Which of 14 crystals that contain zinc has an effective hole mass of 0.33 mₑ, within 0.02 mₑ? The effective hole mass is calculated with PBE in Quantum ESPRESSO, one candidate at a time. The crystal structures were relaxed beforehand with PBEsol, a different method from the one used for the values here. The table below lists the band gap of each candidate, taken from earlier calculations.

| candidate | structure | band gap (eV) |
|---|---|---|
| Zn3GaInO6 | R3m | 1.11 |
| CaZn2As2 | P-3m1 | 0.50 |
| ZnSiN2 | R3m | 0.74 |
| Zn2TeS | R3m | 0.37 |
| Zn6Cd2TeSeS6 | Pm | 0.65 |
| MgZn2CdO4 | Amm2 | 0.77 |
| ZnCd3Se2S2 | Pm | 0.87 |
| Ca2ZnN2 | I4/mmm | 0.72 |
| Zn4PbSe5 | R3m | 0.68 |
| MgZn4Se5 | R3m | 1.45 |
| Zn4TeSe3 | P3m1 | 0.60 |
| ZnCdHgS3 | P3m1 | 0.55 |
| Zn4SeS3 | Pm | 1.88 |
| MgZn3Hg2Se6 | Cc | 0.57 |

Within crystals that contain zinc, the effective hole mass has mostly been larger where the band gap is larger, according to earlier results. This rule, limited to crystals that contain zinc, steers the choice of candidates. The first calculation, for Zn2TeS, gives an effective hole mass of 0.21 mₑ. Since the result lies below the target, we turn to a crystal with a larger band gap. This is ZnCdHgS3, at 0.55 eV, and it gives 0.21 mₑ. The value is too low. A larger band gap should help, so MgZn2CdO4 (0.77 eV) is next. Its result is 0.53 mₑ. Joining the last two results by a straight line, the target falls at a band gap of roughly 0.63 eV. Among those left, Zn6Cd2TeSeS6 with 0.65 eV is nearest, and its result is 0.32 mₑ. The search ends with this crystal, after four runs.